Screening crystals that contain silicon for a desired band gap

Which of 9 crystals that contain silicon has a band gap of 1.7 eV, within 0.1 eV? The band gap is calculated with rev-vdW-DF2 in VASP, one candidate at a time. Before these calculations, the structures were relaxed with HSE06, which is not the method used here. The mean atomic mass is already known for each candidate and is listed below.

| candidate | structure | mean atomic mass (u) |
|---|---|---|
| MgSiAs2 | I-42d | 50.56 |
| Si3Sn3N8 | Imm2 | 39.46 |
| MgSiSbAs | P-4 | 62.27 |
| Zn2SiSnO6 | R3 | 37.35 |
| HfSiO4 | I4_1/amd | 45.10 |
| Si2GeSn3N8 | Cm | 42.64 |
| SiGe2Sn3N8 | Cm | 45.82 |
| MgSiSbAs | I2_12_12_1 | 62.27 |
| MgSiSb2 | I-42d | 73.98 |

The choice is guided by earlier results for crystals that contain silicon: in these, a higher mean atomic mass mostly accompanies a smaller band gap.

1. Starting with SiGe2Sn3N8, the result is 0.9 eV.
2. As the value is below the target, Si3Sn3N8 is tried next, having a lower mean atomic mass (39.46 u). It yields 1.7 eV.

This matches the target of 1.7 eV within the tolerance, so the search is complete.